# Finding the biaxial strain in the (001) plane at which CsY2AsC (P4mm) reaches a given in-plane stress

Calculations with PBE in GPAW are used to find a biaxial strain in the (001) plane for CsY2AsC (P4mm). At that setting, the in-plane stress should equal -0.429 GPa within 0.090 GPa. Only the settings -1, -0.5, +0.5 and +1 % can be computed. Values between them are not available.

We begin at -1 %. The result is -0.973 GPa.

The current value is too low. We recall that more stretching needs more tensile stress. This points to -0.5 % as the next setting, and the calculation gives -0.480 GPa.

This is within the tolerance. No further run is needed.